The aim here is to find the biaxial strain in the (001) plane at which the minimum direct gap of SiGe2Sn3N8 (Pm) reaches 3.114 eV, within 0.004 eV. The calculations use PBE0@PBE in GPAW. All structures used here had first been relaxed with r2SCAN. Only the settings -2, -1, 0, +1 and +2 % were available for the calculations.

We start at -1 %, which gives 3.102 eV. The value is below the target. With only one run we cannot tell which direction helps, so we try -2 % as well, which gives 3.113 eV. That is close enough to the target of 3.114 eV, and the search stops after two runs.